Which of 17 crystals that contain gallium has a formation energy of -0.640 eV/atom, within 0.030 eV/atom? We calculate the formation energy with N12 in VASP, one candidate at a time. The table below lists the mean atomic mass of each candidate, which is already known.

| candidate | structure | mean atomic mass (u) |
|---|---|---|
| AlGaInAs3 | P3m1 | 73 |
| Sc3Al3Ga2Ni | P-62m | 46 |
| GaAs | wurtzite | 72 |
| AlGaInN3 | P3m1 | 42 |
| GaAs | zinc blende | 72 |
| GaAs | Pa-3 | 72 |
| GaAgSe2 | I-42d | 84 |
| Sc3Al3Ga2Ru | P-62m | 51 |
| AlGaInSb3 | P3m1 | 96 |
| GaAs | NiAs type | 72 |
| Ga2In2Sb3As | Pmm2 | 101 |
| Ga4SbAs3 | Cm | 78 |
| Sc3Al3Ga2Pt | P-62m | 61 |
| LiGa2AgSe4 | I-4 | 71 |
| Ga2In2AsP3 | Pmm2 | 67 |
| Ga6AsN5 | P31m | 47 |
| Sc3Al3Ga2Ir | P-62m | 61 |

When choosing among crystals that contain gallium, it helps that a higher mean atomic mass has mostly gone with a higher formation energy in earlier results for such crystals. We let this guide the search. We begin with GaAs (Pa-3), which gives -0.193 eV/atom. We are too high, which points to a crystal with a lower mean atomic mass. With 46 u, Sc3Al3Ga2Ni fits, and it gives -0.747 eV/atom. Joining the last two results with a straight line points to a mean atomic mass of about 51 u. Among the remaining crystals, Sc3Al3Ga2Ru is closest with 51 u. It yields -0.714 eV/atom. The result is below the target. We therefore move to a higher mean atomic mass and try Sc3Al3Ga2Pt (61 u), which gives -0.896 eV/atom. Here the rule of thumb did not hold, since Sc3Al3Ga2Pt moved the result away from the target. The mean atomic mass is only part of the picture, and the search continues. We are too low, which points to a crystal with a higher mean atomic mass. With 71 u, LiGa2AgSe4 fits, and it gives -0.632 eV/atom. This is the crystal that meets the target, found after five runs.